**Selecting a crystal by change in volume per atom from palladium-doped crystals that contain nickel**

This section looks among 11 palladium-doped crystals that contain nickel for one whose change in volume per atom lies within 0.08 % of 1.03 %. Each candidate was calculated in turn with PBEsol in the unnamed code. For each candidate, the distance to the site's neighbours was already available from earlier calculations. These values are as follows.

```
candidate    crystal structure                      defect  mean distance to neighbours (Å)
Fe3Ni13                  P-6m2  Pd-doped, cell of 48 atoms                            2.520
FeNi                      R-3m  Pd-doped, cell of 32 atoms                            2.537
SrNi2Ge               P6_3/mmc  Pd-doped, cell of 32 atoms                            2.526
LaNi5                   P6/mmm  Pd-doped, cell of 36 atoms                            2.539
MnFe3Ni2Pt2               Pmmm  Pd-doped, cell of 32 atoms                            2.596
Al4NiRu3                 Im-3m  Pd-doped, cell of 32 atoms                            2.607
InNi3               Cu3Au type  Pd-doped, cell of 32 atoms                            2.662
CaNi4O8                   R-3m  Pd-doped, cell of 26 atoms                            1.978
CoNiCu4                   R-3m  Pd-doped, cell of 24 atoms                            2.467
Al6NiPt3                  P3m1  Pd-doped, cell of 30 atoms                            2.683
NiCu                    P4/mmm  Pd-doped, cell of 32 atoms                            2.540
```

Earlier results for palladium-doped crystals that contain nickel show that those with a larger distance to the site's neighbours mostly have a smaller change in volume per atom, and I used this to guide the choice. A first calculation for Pd-doped Al6NiPt3 gave −0.06 %. This is too low, so I turned to a crystal with a smaller distance to the site's neighbours: Pd-doped CoNiCu4, whose distance to the site's neighbours is 2.467 Å. It gave 2.12 %. A straight line through the last two results put the target at a distance to the site's neighbours of about 2.575 Å. Of the remaining candidates, Pd-doped MnFe3Ni2Pt2 came nearest (2.596 Å) and gave −0.10 %. I estimated the required distance to the site's neighbours at about 2.530 Å with a straight line through the last two points. Pd-doped SrNi2Ge, at 2.526 Å, was the closest match left and gave 0.99 %. That places the crystal within the tolerance, and the search among the candidates ended there.